### Finding the biaxial strain in the (0001) plane that gives ZrHfSnS6 (P3m1) a target strain normal to the plane

The question here is at which biaxial strain in the (0001) plane the strain normal to the plane of ZrHfSnS6 (P3m1) reaches −1.082 %, within 0.100 %, and we answer it with PBE+D3(BJ) calculations in VASP. Because runs can only be done at -2, -1, +1 and +2 %, the question has to be settled at one of these settings.

A first run at −1 % comes out at 0.483 %. Our current value is too high. Physics points the way here: a crystal that is stretched in a plane usually gets thinner across it. Following that, we moved to +1 % and obtained −0.509 %. Fitting a straight line through the two most recent results gives about +2.2 %, and the nearest setting, +2 %, yields −1.053 %. This lies within the tolerance of the target, so the search ends here, after three runs.